The aim is to find the share of As replaced by P at which the volume per atom of AlAs (wurtzite) comes to 21.5 Å³, within 0.1 Å³. Calculations with PET-OMat-S in UPET 0.3.1 are used for this. Only the settings 0, 25, 50, 75 and 100 % are available for runs.

At 50 %, the first calculation yields 22.2 Å³.

The result exceeds the target. To find which way to go, a further run is made at 75 %, which gives 21.5 Å³. The target is 21.5 Å³, and this result falls within the tolerance. The search ends after two runs.